# Finding the strain along [0001] under uniaxial stress at which Al2O3 (R-3c) has the desired density

For Al2O3 (R-3c), the strain along [0001] under uniaxial stress is sought at which the density equals 3.83 g/cm³ to within 0.01 g/cm³. The calculations use PET-OMat-S in UPET. Only the settings 0, +1.5, +3 and +4.5 % are available for runs.

The initial run at 0 % gives a value of 3.87 g/cm³. The value obtained is too high. Physically, stretching a crystal usually lowers its density. The search accordingly proceeds to +1.5 %, with a result of 3.83 g/cm³. This is within the tolerance, and the search ends here.